**Selecting one of the crystals that contain thorium by its Young's modulus**

The question is which of 10 crystals that contain thorium has a Young's modulus of 52 GPa, within 8 GPa. I calculate the Young's modulus with PET-MAD-S 1.6 in UPET, one candidate at a time. For each candidate, the formation energy is known from earlier calculations:

```
candidate           formation energy (eV/atom)
ThBi (CsCl type)                       -0.7186
ThY3N4 (Pm-3m)                         -1.9350
ThY3 (Cu3Au type)                       0.0414
ThLaW2B8 (Amm2)                        -0.5702
Th2Al (I4/mcm)                         -0.3260
Th3Al2 (P4/mbm)                        -0.3174
Th3Al2GaRh3 (Amm2)                     -0.9774
ThSc3As4 (Pm-3m)                       -1.5085
Th2Sn (I4/mcm)                         -0.5408
Th3YN4 (Pm-3m)                         -1.8136
```

Earlier results for crystals that contain thorium show that those with a higher formation energy mostly have a lower Young's modulus. This relation guides the choice among the candidates.

The first calculation, for ThSc3As4, gives a Young's modulus of 148 GPa. Since the result is above the target, I picked a crystal with a higher formation energy: Th3Al2GaRh3, at -0.9774 eV/atom. It gives 105 GPa. Linear estimate from the last two results: a formation energy of about -0.3228 eV/atom. Nearest remaining candidate: Th2Al, with -0.3260 eV/atom. Result: 64 GPa. The straight line through the last two results meets the target near a formation energy of -0.1353 eV/atom, so I ran ThY3, whose formation energy of 0.0414 eV/atom is the closest left. It gives 47 GPa. That is within tolerance of the target, so this is the crystal the search was for.